The task is to find which of 12 crystals of space group P6_3/mmc has a formation energy of -1.899 eV/atom, to within 0.080 eV/atom. We work through the candidates one by one. The calculations use SevenNet-l3i5+D3(BJ) in SevenNet 0.13.0.

The table below gives the known mean atomic mass of every candidate.

```
candidate	mean atomic mass (u)
BaH2	46.4
ScInO3	41.6
Rb3Mo2Cl9	54.8
ScN	29.5
Rb3Cr2Cl9	48.5
Li2CO3	12.3
CuScO2	35.1
Rb3W2Cl9	67.4
TiO2	26.6
CsCdBr3	97.0
GaS	50.9
Na2MgPb	69.4
```

Earlier results for crystals of space group P6_3/mmc show a trend. Those with a higher mean atomic mass mostly have a higher formation energy. I used this to choose the next candidate. The search begins with GaS. Its formation energy is -0.728 eV/atom. Since the result is too high, we look for a lower mean atomic mass. Li2CO3 has 12.3 u. Its result is -1.819 eV/atom. The value is close enough to -1.899 eV/atom. This crystal is the answer.